**Share of Al replaced by Ga required for a given lattice parameter c in Y3Al3In2N8 (Cm)**

Target: lattice parameter c of Y3Al3In2N8 (Cm) equal to 5.6675 Å, within 0.0040 Å. The share of Al replaced by Ga needed is found from PBEsol calculations in VASP. Only the settings 0, 33.3, 66.7 and 100 % are available for calculation.

At 0 %, 5.5965 Å is obtained. With the first value too low and the first setting already at the edge of the range, all remaining candidates lie on one side. The run at 66.7 % followed, giving 5.6652 Å. The value is within the tolerance, and the search was stopped here, after two runs.